Calculations with MACE-MPA-0 in MACE were used to find at which biaxial strain in the (010) plane the density of ZrTi3N4 (C2/m) came to 5.644 g/cm³, within 0.010 g/cm³. The settings open to the runs were limited to 0, +1, +2 and +3 %.

The starting point was 0 %, where the value came out as 5.869 g/cm³. At this point the result was too high. It is known that stretching a crystal usually lowers its density, so the search moved to +2 %. This gave 5.721 g/cm³. The straight line through the two latest points met the target at about +3.0 %. At +3 %, the nearest available setting, the result was 5.646 g/cm³. Since this lay within the tolerance, the search was complete.